For BiI3 (R-3), we are looking for the share of Bi replaced by Sb that gives a volume per atom of 41.64 Å³ within 0.09 Å³. Each run is a PET-OMat-S+D3(BJ) calculation in UPET 0.3.1. The available settings are 0, 25, 50, 75 and 100 %, and nothing in between can be run.

The first run, at 50 %, gives 41.23 Å³.
Too low so far. To see which way the value moves, we ran a second point at 100 % and got 40.36 Å³.
The linear estimate from the two most recent runs is about 26 %, so we went to the nearest available setting, 25 %. That gives 41.68 Å³.
With that inside the tolerance, we can stop. The search used three runs altogether.